# Finding the biaxial strain in the (001) plane that gives TaCd3 (Cu3Au type) a chosen strain normal to the plane

Suppose we want the strain normal to the plane of TaCd3 (Cu3Au type) to be 1.0 %, within 0.1 %. At which biaxial strain in the (001) plane does this happen? We find out through calculations with r2SCAN, run in VASP 6.6.1. Only -1, -0.5, +0.5 and +1 % are available as settings for the runs, and any answer must be chosen from among them.

The first run is made at +1 % and gives a value of -1.2 %. Because the current value is too low, we need to push it the other way. Here a basic physical fact helps: a crystal that is stretched in a plane usually gets thinner across it. Following it, we choose +0.5 % and obtain -0.6 %. From a linear estimate based on the latest two runs, the target should be reached at about -0.83 %. We choose -1 % as the nearest setting and obtain 1.0 %. This is close enough to 1.0 % to count as a match, so no further runs are needed. In total we made three runs.